Finding the pressure for a target mean nearest-neighbour distance in Cs2LiSbI6 (Fm-3m)

The task is to find the pressure that gives Cs2LiSbI6 (Fm-3m) a mean nearest-neighbour distance of 3.00 Å. The result may differ from the target by 0.01 Å. Each run uses PET-OMAD-S in UPET. The only settings that can be computed are 0, 1.5, 3 and 6 GPa.

The first setting tried is 6 GPa. The calculation gives 2.90 Å. At this point the value is too low. The relevant fact is that pressure usually brings the atoms closer together. This points to 1.5 GPa as the next setting. The run gives 3.06 Å. Drawing a straight line through the last two results gives about 3.2 GPa for the target. The nearest setting available is 3 GPa. It yields 3.00 Å. This value is close enough to 3.00 Å. The search ends after three runs.